The target is an electron affinity of 3.81 eV for AlGa2N3 (Imm2), with a tolerance of 0.01 eV. The setting varied is the thickness of a film with (010) faces. Each run uses PBEsol in VASP. The set of possible settings was limited to 4.7, 9.5, 14.2 and 18.9 Å.

A first calculation at 9.5 Å returns 3.86 eV.

This is too high. One run does not show which direction to go, so a second run is made at 18.9 Å. It gives 3.81 eV. The tolerance is met, and the search stops after two runs.